Using PBE in GPAW, we went through 10 crystals that contain oxygen one candidate at a time, looking for one with an effective electron mass of 1.63 mₑ, within 0.05 mₑ. We used structures that had previously been relaxed with PBEsol. Earlier calculations give the minimum direct gap for every candidate, as summarised in the following table.

```
candidate,structure,minimum direct gap (eV)
CaLa2TiO6,P2_1/c,3.389
Li5AgSO2,P4/mmm,2.639
HfZn2GeO6,R3,3.132
SnSiO4,Pmn2_1,1.818
Ba3HfAl2O8,Cm,3.141
Sc4ZnCdO8,F-43m,3.109
RbHSO4,P2_1/c,5.748
TaSbO5,P2/m,1.615
ScAlGa4In2O12,P1,2.132
Li2WSnO6,P4/m,2.377
```

Earlier work on crystals that contain oxygen shows that their minimum direct gap and effective electron mass mostly rise together: a larger minimum direct gap tends to mean a larger effective electron mass. This informs our choice.

We begin with CaLa2TiO6, whose effective electron mass comes out at 1.75 mₑ. The result exceeds the target, which points to a smaller minimum direct gap. We therefore take HfZn2GeO6 (3.132 eV) and obtain 0.31 mₑ. Drawing a straight line through the last two points, we expect the target at a minimum direct gap of roughly 3.368 eV. Ba3HfAl2O8, at 3.141 eV, is the nearest of those remaining and gives 0.53 mₑ. At this point the search ends without a match. Going by the results so far and the rule that guided the search, the crystal we are looking for should have a minimum direct gap between 3.141 eV and 3.389 eV, yet none of the untried candidates falls in that range. The closest we came was CaLa2TiO6, with 1.75 mₑ.